This section reports on a search among 8 crystals of four elements for one with a minimum direct gap of 1.09 eV, with a tolerance of 0.07 eV. Each candidate is calculated in turn with LAK in VASP 6.6.1. The structures used here were relaxed beforehand with PBE.

The table below gives the known mean atomic mass for every candidate.

| candidate | mean atomic mass (u) |
|---|---|
| Cd2SiSnN4 (Pc) | 53.5 |
| BaSrTi2O6 (P4/mmm) | 41.7 |
| ZrAl2PbO6 (Imm2) | 44.8 |
| TaPb2BiS6 (C2/m) | 99.7 |
| Ga2InBP4 (P3m1) | 48.6 |
| Ti2SnPb3O9 (P4/mmm) | 65.3 |
| AlGaIn2As4 (Pm) | 78.3 |
| Zn2PbAsP (P4mm) | 88.8 |

Among crystals of four elements, earlier results indicate that a higher mean atomic mass mostly goes with a smaller minimum direct gap. The selection of candidates is guided accordingly.

1. The search started from BaSrTi2O6, for which the calculated minimum direct gap is 2.55 eV.
2. The result lies above the target. Accordingly, Ti2SnPb3O9 was selected, whose mean atomic mass of 65.3 u is higher. Its calculation yielded 2.31 eV.
3. The last result is too high, so a crystal with a higher mean atomic mass was taken next: Zn2PbAsP, with a mean atomic mass of 88.8 u. It gave 1.09 eV.

This identifies the crystal sought, and no further candidates need to be examined.